The target was a longitudinal speed of sound of 7.761 km/s, within 0.100 km/s. The candidates were 14 crystals of space group Pm. I calculated one at a time, with PBEsol in VASP. From earlier calculations, the candidates have the following mean nearest-neighbour distances.

```
candidate	mean nearest-neighbour distance (Å)
Al2Cu2S3O	2.0866
Cd4Te2SeS	2.6280
AlGa2InSb3P	2.5390
GaIn3Sb3P	2.6198
Mg3CdO4	1.9929
Al2GaInSb2As2	2.5348
MgZnCd2Se4	2.5232
GaInAsP	2.4262
Ba3SrBr2N2	2.8497
GeSnS2	2.4941
Na2Sb2Te3Se	2.9930
ScAlGa2N4	1.9285
In4SeS3	2.5421
AlGaIn2SeS3	2.4431
```

Among crystals of space group Pm, a larger mean nearest-neighbour distance mostly goes with a lower longitudinal speed of sound. That guides the choice here.

The first run was for MgZnCd2Se4. It gave a longitudinal speed of sound of 3.899 km/s. The value was too low, so the next candidate needed a smaller mean nearest-neighbour distance. Mg3CdO4 has 1.9929 Å. Its result was 6.430 km/s. That falls short. A crystal with a smaller mean nearest-neighbour distance should help, so I ran ScAlGa2N4, whose mean nearest-neighbour distance is 1.9285 Å. It gave 7.726 km/s. This one fits, so I stopped here.